Target volume per atom for InCu2Ag (F-43m): search over pressure

This search targets a volume per atom of 14.8 Å³, within 0.1 Å³, for InCu2Ag (F-43m), varying the pressure. All runs use PBEsol in Quantum ESPRESSO 7.5. Calculations are available only at the following settings: 0, 2, 4, 6 and 8 GPa.

Run 1 is made at 0 GPa and gives 15.1 Å³. It is known that pressure lowers the volume per atom. As the value was too high, the search moved to 4 GPa, and the result was 14.6 Å³. A linear estimate based on the last two runs points to about 2.4 GPa, and the nearest available setting, 2 GPa, yields 14.8 Å³. This meets the target within the tolerance. In total, three runs were needed.